We want to find the strain along [100] under uniaxial stress that brings the volume per atom of SiGe (Cm) to 21.78 Å³, give or take 0.04 Å³, using PET-OMat-S in UPET 0.3.1. Runs can be done at -3, -1.5, 0, +1.5 and +3 %, but not at any setting in between or beyond.

The search begins at 0 %, with a result of 21.95 Å³.

So far the value is too high. Since stretching a crystal usually gives it more volume, the next setting to try is -3 %, which gives 21.57 Å³.

From a straight line through the two latest results, the target should be reached at about -1.3 %. Running at -1.5 %, the nearest option, gives 21.76 Å³.

This lies within the tolerance, and we stop here after three runs.